ZnS (zinc blende): adjusting share of Zn replaced by Cd to obtain a required linear thermal expansion coefficient at 300 K

This brief records a search for the share of Zn replaced by Cd that brings the linear thermal expansion coefficient at 300 K of ZnS (zinc blende) to 6.01 ×10⁻⁶/K, to within 0.10 ×10⁻⁶/K, using PET-OMAD-S as implemented in UPET 0.3.1. The runs were restricted to 0, 25, 50, 75 and 100 %, and no other settings can be evaluated.

The search begins at 75 %, which gives 4.77 ×10⁻⁶/K.

Since the value is too low and the direction is not yet known, 25 % is tried next. The result is 5.99 ×10⁻⁶/K.

The value is sufficiently close to the target of 6.01 ×10⁻⁶/K, and the search is complete after two runs.